This search asks which biaxial strain in the (001) plane gives SiGe (zinc blende) a minimum direct gap of 1.65 eV, with a tolerance of 0.02 eV. The answer comes from a series of calculations with PBEsol in VASP. Only -1.5, -0.75, 0, +0.75 and +1.5 % are available as settings for the runs, and any answer must be chosen from among them.

At −0.75 %, the starting point of the search, the result is 1.71 eV. The value is above the target. Since one run does not show the direction, we try −1.5 % next and get 1.76 eV. A straight line through the last two runs reaches the target at about +0.15 %. The nearest setting available is 0 %, and it gives 1.64 eV. That result is close enough to the target, 1.65 eV, and the search ends after three runs.